### Looking among films with (11-20) faces for one with a given surface energy

Here the task is to pick, out of 8 films with (11-20) faces, one whose surface energy is 3.64 J/m², within 0.09 J/m². Each candidate is run separately with PET-OMAD-S in UPET 0.3.1. For each candidate, the mean nearest-neighbour distance is available from earlier calculations:

```json
[
  {"candidate": "BaAgAs(11-20)", "crystal structure": "P6_3/mmc", "film": "9.1 Å", "mean nearest-neighbour distance (Å)": 2.7848},
  {"candidate": "TiNbAlC(11-20)", "crystal structure": "P-6m2", "film": "4.6 Å", "mean nearest-neighbour distance (Å)": 2.2197},
  {"candidate": "AlGa2Sb2P(11-20)", "crystal structure": "P3m1", "film": "6.3 Å", "mean nearest-neighbour distance (Å)": 2.4935},
  {"candidate": "TaP(11-20)", "crystal structure": "WC type", "film": "6.6 Å", "mean nearest-neighbour distance (Å)": 2.4693},
  {"candidate": "Ba2N(11-20)", "crystal structure": "R-3m", "film": "6.0 Å", "mean nearest-neighbour distance (Å)": 2.4827},
  {"candidate": "ScInN2(11-20)", "crystal structure": "P3m1", "film": "3.5 Å", "mean nearest-neighbour distance (Å)": 2.0172},
  {"candidate": "Cd4SeS3(11-20)", "crystal structure": "P3m1", "film": "8.5 Å", "mean nearest-neighbour distance (Å)": 2.4859},
  {"candidate": "Ti4C3N(11-20)", "crystal structure": "R-3m", "film": "6.0 Å", "mean nearest-neighbour distance (Å)": 1.9843}
]
```

To pick the next candidate, it helps that earlier results for films with (11-20) faces show the surface energy mostly falling as the mean nearest-neighbour distance rises: a larger mean nearest-neighbour distance tends to mean a lower surface energy. First up is ScInN2(11-20), which gives 1.39 J/m². The value falls short, so the choice falls on Ti4C3N(11-20), which has a smaller mean nearest-neighbour distance of 1.9843 Å. It gives 3.63 J/m². Close enough: this is the crystal that was wanted.